## Selection of a crystal with a target defect formation energy from indium vacancies in crystals that contain selenium

The question is which of 8 indium vacancies in crystals that contain selenium has a defect formation energy of 3.625 eV, within 0.050 eV. Candidates were calculated one after another with PBEsol using the unnamed plane-wave code. For each candidate, the outward shift of the neighbours is known from previous calculations and is shown in the table below.

| candidate | crystal structure | defect | mean outward shift of neighbours (Å) |
|---|---|---|---|
| InSbSe3 | – | In vacancy, sheet, cell of 34 atoms | -0.189 |
| In5AgSe4S4 | P-42m | In vacancy (next to 4 S), cell of 27 atoms | 0.067 |
| ZnIn2Se4 | I-4 | In vacancy (site 2 of 2), −1% biaxial strain in the (001) plane, cell of 34 atoms | -0.685 |
| InBiSe3 | – | In vacancy, sheet, cell of 34 atoms | -0.107 |
| In5CuSe8 | F-43m | In vacancy (4-fold site), cell of 27 atoms | -0.147 |
| InCuSe2 | I-42d | In vacancy, cell of 31 atoms | -0.199 |
| GaInTeSe | – | In vacancy, sheet, cell of 35 atoms | -0.832 |
| GaIn5Se6 | – | In vacancy (site 4 of 5), sheet, cell of 35 atoms | -0.672 |

For indium vacancies in crystals that contain selenium, earlier results indicate that the defect formation energy is mostly higher where the outward shift of the neighbours is larger. This was taken into account when the candidates were chosen. The search was begun with the In vacancy in InCuSe2, for which 2.299 eV was obtained. As the value fell short of the target, the In vacancy in In5AgSe4S4, whose outward shift of the neighbours is larger at 0.067 Å, was calculated next and gave 3.652 eV. This crystal was therefore identified as the one sought, after two runs.